## Screening crystals of three elements for a chosen maximum zone-centre phonon frequency without LO shift

The question was which of 11 crystals of three elements came to a maximum zone-centre phonon frequency without LO shift of 234 cm⁻¹, within 20 cm⁻¹. Candidates were calculated one after the other with SevenNet-l3i5 in SevenNet 0.13.0.

Candidates, with their mean atomic mass already known:

| candidate | mean atomic mass (u) |
|---|---|
| Ga5AsP4 (R3m) | 54.7 |
| Co2NiCu3 (P4/mmm) | 61.2 |
| ZrZnP (P-62m) | 62.5 |
| BaTiS3 (P3m1) | 56.3 |
| Hf4ZnPt (C2/m) | 162.4 |
| Ti4AlN5 (R-3m) | 28.8 |
| ScSbO4 (I-4) | 38.5 |
| Ba3LaSi8 (Cmmm) | 64.6 |
| Fe2Ni3Ag3 (P4mm) | 76.4 |
| Zn3BN3 (P4/mmm) | 35.6 |
| ScGa3O6 (R3) | 35.0 |

The next candidate was chosen using earlier results for crystals of three elements, in which a higher mean atomic mass mostly came with a lower maximum zone-centre phonon frequency without LO shift. Run 1 was on Ba3LaSi8. The maximum zone-centre phonon frequency without LO shift came to 350 cm⁻¹. To bring the value down toward the target, a higher mean atomic mass was tried: Fe2Ni3Ag3, at 76.4 u, which gave 287 cm⁻¹. Above target, so the search went to Hf4ZnPt, whose mean atomic mass of 162.4 u is higher. Result: 161 cm⁻¹. The search ended without a match. The results so far and the rule guiding the search indicated that the wanted crystal should have a mean atomic mass between 76.4 u and 162.4 u, but none of the untried candidates fell in that range. The closest result was that of Fe2Ni3Ag3, at 287 cm⁻¹.